### Choice of pressure for a required lattice parameter a in Tl3AsS3 (R3m)

Task: find the pressure at which the lattice parameter a of Tl3AsS3 (R3m) reaches 9.33 Å, within 0.01 Å. Calculations use PBEsol in Quantum ESPRESSO 7.5. The calculations cover 0, 0.5, 1 and 1.5 GPa. No other settings are available.

Run 1 at 0 GPa gives 9.42 Å. Current result: too high. From physics, pressure usually shortens the lattice parameters. So the search moves to 0.5 GPa. Result: 9.37 Å. A linear estimate puts the target near 0.90 GPa. The run at 1 GPa, the nearest available, gives 9.32 Å. That meets the target of 9.33 Å within the tolerance. No further runs are needed.